Calculations with SevenNet-0+D3(BJ), performed in SevenNet, are used to locate the strain along [110] under uniaxial stress at which InP (zinc blende) has a mean nearest-neighbour distance of 2.5467 Å, within 0.0006 Å. Calculations are available only at the following settings: -1.5, -1, -0.5 and 0 %.

The first run, at 0 %, gives 2.5501 Å. It is well established that stretching a crystal usually moves its atoms apart. As the current result was too high, the setting -1 % was the sensible next choice, and it returned 2.5425 Å. On a linear estimate from the last two runs, the target lies near -0.45 %. The nearest setting on offer is -0.5 %, with a result of 2.5463 Å. That is close enough to the target of 2.5467 Å, so the search stops after three runs.